## Locating the strain along [001] under uniaxial stress that yields a desired density for MnCoNi6 (P4/mmm)

Using VASP 6.6.1 with PBEsol, we search for the strain along [001] under uniaxial stress that brings the density of MnCoNi6 (P4/mmm) to 9.14 g/cm³ within 0.01 g/cm³. Calculations are available only at -2, -1, 0, +1 and +2 %.

Starting from -1 %, the calculation gives 9.12 g/cm³. The value obtained so far is too low. It is known that stretching a crystal usually lowers its density, so the search moves to -2 % and obtains 9.14 g/cm³. This lies within the tolerance, and the search ends after two runs.